## Finding the thickness of a film with (100) faces that gives BeO (P4_2/mnm) a target surface energy

At which thickness of a film with (100) faces does the surface energy of BeO (P4_2/mnm) reach 0.509 J/m², within 0.020 J/m²? I answer this with PBE calculations in Quantum ESPRESSO 7.5. The available settings are 4.6, 7, 9.3 and 11.6 Å, and I have no runs between them.

The run at 9.3 Å comes first and gives 0.817 J/m². This is above the target, and one run does not show which way to move. A second run at 4.6 Å gives 0.508 J/m². That is close enough to the target of 0.509 J/m², and the search ends here.